At what pressure does Si9Pb (R3m) reach a lattice parameter c of 48.2966 Å, to within 0.0500 Å? I run PBE calculations in the unnamed code to answer that. The available runs cover 0, 2, 4 and 6 GPa, with nothing in between.

The first result, at 0 GPa, is 49.0240 Å. So far the value comes out too high. I choose 2 GPa next because pressure usually shortens the lattice parameters, and it gives 48.6417 Å. From the last two runs, a linear estimate gives about 3.8 GPa. The nearest available setting is 4 GPa, and there I get 48.3005 Å. This meets the target 48.2966 Å within the tolerance, so no further runs are needed.

Here are all of those runs in one table, in the order I made them.

| pressure (GPa) | c (Å) |
|---|---|
| 0 | 49.0240 |
| 2 | 48.6417 |
| 4 | 48.3005 |